Tuning the mean nearest-neighbour distance of NiMoP2 (P-3m1) by biaxial strain in the (0001) plane

For NiMoP2 (P-3m1), we look for the biaxial strain in the (0001) plane that gives a mean nearest-neighbour distance of 2.3190 Å within 0.0010 Å, using PBEsol calculations in VASP. We restrict the calculations to the settings -1.6, -0.8, 0, +0.8 and +1.6 %, since the setup admits no others.

We start at 0 % and obtain 2.3114 Å. So far the value is too low. We know that stretching a crystal usually moves its atoms apart. The next run therefore uses +0.8 % and returns 2.3188 Å. The value falls within the tolerance. We stop the search.